The Grüneisen parameter of TiAl (P4/mmm) should reach 1.293, within 0.005. The pressure needed for this is found by PBEsol calculations in VASP. The available settings are limited to 0, 2, 4, 6 and 8 GPa.

At 8 GPa, the first run yields 1.282. With the value of the first run too low at the extreme setting, the search can proceed in one direction only. It continues with 4 GPa, giving 1.330. The target lies between the results at 4 GPa and 8 GPa, so 6 GPa is tried next. It gives 1.308. Settings 6 GPa and 8 GPa are neighbours, and their results lie on either side of the target, 1.293. Neither is within tolerance, so no setting qualifies. The closest result is 1.282, for 8 GPa, and a straight line between the two reaches the target at about 7.2 GPa.